The search seeks, among 10 films that contain chlorine, one with an electron affinity of 3.091 eV to within 0.060 eV, calculating each candidate in turn with HSE06 in VASP 6.6.1. Before these calculations, the structures were relaxed with PBEsol. From earlier calculations, the candidates have the following band gaps.

```
candidate          crystal structure                    film  band gap (eV)
Cs2WCl4F2(110)                     –   7 Å, F at the surface          0.834
LiAgCl2(11-20)                   R3m                   6.0 Å          4.364
Li2AgCl3(010)                   Immm                  10.5 Å          4.631
Cs2TiBr2Cl4(110)                Imm2                  18.0 Å          2.931
Rb2CdCl4(100)                 I4/mmm                  13.0 Å          4.519
Cd2PCl(11-20)                   P3m1                   8.6 Å          1.702
Cu5Cl3F2(110)                      –   9 Å, F at the surface          2.100
Cu2AgCl3(100)                  I-4m2                   5.7 Å          2.706
Cs2Ga2Br3Cl3(110)               Fmm2                  11.3 Å          1.635
Cu5Br2Cl3(110)                     –  9 Å, Br at the surface          2.561
```

The choice is guided by earlier results for films that contain chlorine, in which the electron affinity is mostly smaller where the band gap is larger.

Cu5Br2Cl3(110) is taken first and gives 3.674 eV. The value is too high. LiAgCl2(11-20) is calculated next, because its band gap of 4.364 eV is larger. The result is 3.076 eV. The search ends here, as this crystal fulfils the requirement.